Biaxial strain in the (0001) plane required for a given minimum direct gap of GaIn3Se2S2 (P3m1)

The target is a minimum direct gap of 0.64 eV ± 0.03 eV for GaIn3Se2S2 (P3m1). The biaxial strain in the (0001) plane is varied, and each setting is evaluated with r2SCAN+D3(BJ) in VASP. Prior to these calculations, the structures had been relaxed using PBE+D3(BJ). The runs are restricted to the settings -1.5, 0, +1.5 and +3 %.

The search was started at 0 %, where a value of 0.85 eV was obtained.

As the result lies above the target and the trend is not yet known, a second point was calculated at +3 %, with the result 0.50 eV.

A straight line through the last two runs reaches the target at about +1.8 %. The nearest available setting, +1.5 %, gave 0.63 eV.

This is within the tolerance of the target, and the search was ended after three runs.